At which pressure does the lattice parameter b of H5C9SClO (P-1) come to 8.59 Å, within 0.02 Å? We answer this with rVV10 calculations in the unnamed code. The settings we can compute are limited to 0, 1, 2 and 3 GPa.

At 0 GPa, the first run gives 8.74 Å.

With the value too high at this point, the physics helps: pressure usually shortens the lattice parameters. Following that, the next setting is 1 GPa, which gave 8.60 Å. That falls within the tolerance, which finishes the search after two runs.